**Finding a target shear modulus within crystals that contain oxygen**

Here 16 crystals that contain oxygen are searched for a shear modulus of 46.20 GPa, within 4.00 GPa. MACE-MPA-0 runs in MACE take them one after another.

Known from earlier calculations, the formation energy values of the candidates are as follows.

\begin{tabular}{lrr}
\hline
candidate & structure & formation energy (eV/atom) \\
\hline
LiNbSO & Pmm2 & -1.55 \\
CsYSO & Pmm2 & -2.10 \\
ZrTi5O6 & P-6 & -2.50 \\
MgZn5O6 & R3 & -1.77 \\
Sr2TiNbO6 & P4/mmm & -3.12 \\
LuScO3 & R3 & -3.75 \\
LaLu2YO6 & Pmn2\_1 & -3.73 \\
Zn3CdSn2O8 & Imm2 & -1.61 \\
HfSiSn2O8 & Cmmm & -2.44 \\
SiGe2SnO8 & C2/c & -1.98 \\
RbSn2As3O12 & R-3 & -1.61 \\
AlIn3O6 & R-3 & -2.02 \\
LuTiSO6 & P312 & -2.36 \\
Ba3HfTi2O9 & P-3m1 & -3.32 \\
Au2GeO2 & C2/c & -0.50 \\
Sr2HfRuO6 & P4/mmm & -2.71 \\
\hline
\end{tabular}

For crystals that contain oxygen, a higher formation energy has mostly come with a lower shear modulus in earlier results, and the choice uses this. To begin, Ba3HfTi2O9 was calculated. It gives 98.87 GPa. Above target, so SiGe2SnO8 is chosen for its higher formation energy of −1.98 eV/atom. It yields 127.91 GPa. The rule of thumb fails for SiGe2SnO8, whose result drifted from the target. More than formation energy is at work. To bring the value down, the next candidate has a higher formation energy: Au2GeO2 (−0.50 eV/atom). It returns 17.15 GPa. The last result is below the target, so the search moves to a lower formation energy. LiNbSO, with −1.55 eV/atom, gives 26.57 GPa. To bring the value up, the next candidate has a lower formation energy: Zn3CdSn2O8 (−1.61 eV/atom). It returns 46.87 GPa. That matches 46.20 GPa within the tolerance, so this is the crystal.